## Screening of crystals of space group C2/m that contain oxygen by minimum direct gap

A minimum direct gap of 1.1 eV, within 0.1 eV, was sought among 13 crystals of space group C2/m that contain oxygen by calculating one candidate at a time with PBE in VASP 6.6.1. The following table gives the formation energy of the candidates, taken from earlier calculations.

<table>
<tr><th>candidate</th><th>formation energy (eV/atom)</th></tr>
<tr><td>Sr4AlSbO8</td><td>-2.5994</td></tr>
<tr><td>TiSiSn2O8</td><td>-2.1497</td></tr>
<tr><td>HfTi3O8</td><td>-3.1504</td></tr>
<tr><td>ZrHfSn2O8</td><td>-2.5567</td></tr>
<tr><td>Mg2In2O5</td><td>-2.0001</td></tr>
<tr><td>TiGe3O8</td><td>-1.9496</td></tr>
<tr><td>LaScCu2O4</td><td>-2.3117</td></tr>
<tr><td>Li2V4O11</td><td>-2.3060</td></tr>
<tr><td>Al4SiO8</td><td>-2.9217</td></tr>
<tr><td>ZnGeO3</td><td>-1.5117</td></tr>
<tr><td>Li2CoRhO4</td><td>-1.3738</td></tr>
<tr><td>SnPbO3</td><td>-1.4007</td></tr>
<tr><td>Li2CO3</td><td>-1.8326</td></tr>
</table>

Earlier results for crystals of space group C2/m that contain oxygen show that those with a higher formation energy mostly have a smaller minimum direct gap. This relation was used to guide the choice of candidates. For ZnGeO3, the first candidate, the calculation gave 1.3 eV. Too high a result led to the choice of a crystal with a higher formation energy, namely SnPbO3 (-1.4007 eV/atom), which yielded 1.6 eV. For SnPbO3, the value departed from the target, showing that the formation energy is not all that matters. The search went on. A crystal with a higher formation energy was needed after this high value, and Li2CoRhO4, at -1.3738 eV/atom, was calculated, giving 1.1 eV. This crystal was therefore identified as the one sought, after three runs.